**A search over biaxial strain in the (111) plane for a target density in MgO (rock salt)**

This protocol describes a search for the biaxial strain in the (111) plane at which the density of MgO (rock salt) equals 3.55 g/cm³ within 0.01 g/cm³. All runs use rigid-ion Morse in LAMMPS 22 Jul 2025. For this question, only the settings -1.6, -0.8, 0, +0.8 and +1.6 % are open to us in the runs.

We start at +0.8 % and obtain 3.47 g/cm³. Known from physics: stretching a crystal usually lowers its density. With the current value too low, the search moves to 0 % and obtains 3.51 g/cm³. Drawing a straight line through the last two results, we expect the target near -0.80 %. The closest setting we can use is -0.8 %. It gives 3.55 g/cm³. The result is within the tolerance, which completes the search. In total we made three runs.

The following table summarises the runs in the sequence in which they were performed.

```
strain (%)  density (g/cm³)
0.8                    3.47
0                      3.51
-0.8                   3.55
```